Calculations with LDA in VASP 6.6.1 are used to find the share of N replaced by As at which BN (zinc blende) has a mean nearest-neighbour distance of 1.9182 Å, within 0.0500 Å. The set of permitted settings is limited to 0, 25, 50, 75 and 100 %.

Starting at 75 %, the run returns 1.8213 Å.
This is too low, and one run does not show which way to go. A second run at 50 % gives 1.7601 Å.
The last step went the wrong way. The next run is at 100 %, on the other side, and gives 2.0562 Å.
Between 75 % and 100 % the result passes the target of 1.9182 Å, but both values stay outside the tolerance and no further setting is available. The best result is 1.8213 Å, at 75 %. A straight line through the two results reaches the target at about 85 %.